## Finding the share of In replaced by Al that gives InAs (zinc blende) a chosen mean nearest-neighbour distance

At which share of In replaced by Al does the mean nearest-neighbour distance of InAs (zinc blende) come to 2.5148 Å, within 0.0090 Å? Calculations with LDA in SIESTA give the answer. Keep in mind that runs exist for 0, 25, 50, 75 and 100 % only.

A first calculation at 100 % yields 2.4458 Å. The first run was made at an extreme setting, and the result was below the target. Only one side of the range is left to try. With 50 % the value is 2.4957 Å. A linear estimate from the last two runs puts the target near 31 %. We use the closest available setting, 25 %, and get 2.5194 Å. The result lies within the tolerance, and no further runs are needed.